Candidates are calculated one after another until one has an isotopically pure lattice thermal conductivity at 300 K of 3.7 W/(m K), within 0.1 W/(m K). The pool holds 14 crystals that contain mercury. The method is PBEsol in VASP 6.6.1. The mean atomic mass of each candidate is already known. The table lists it.

```
candidate           mean atomic mass (u)
MgHgSe2 (P3m1)                        96
MgHgSe2 (P-4m2)                       96
CdHgSeS (Pmm2)                       106
Hg4TeS3 (P-43m)                      128
Hg3TeS2 (I-4m2)                      132
BeHgS2 (P3m1)                         68
MgHg2S3 (I-4m2)                       87
CaHgF4 (P4/mmm)                       53
MgHg2S3 (Imm2)                        87
Zn2HgTe3 (I-4m2)                     119
ZnBeHgS3 (P3m1)                       62
InAgHg2Te4 (I-42m)                   142
Zn3HgS4 (P-4m2)                       66
CaHgO2 (R-3m)                         68
```

The choice of candidate follows a rule for crystals that contain mercury. In earlier results, a higher mean atomic mass mostly came with a lower isotopically pure lattice thermal conductivity at 300 K.

The search starts with MgHg2S3 (Imm2). The result is 1.6 W/(m K).

A result that is too low calls for a lower mean atomic mass. The candidate BeHgS2 has 68 u. It yields 2.7 W/(m K).

This is below the target. The next candidate should have a lower mean atomic mass. The choice is Zn3HgS4 (66 u), which gives 3.7 W/(m K).

This crystal is the one that was looked for.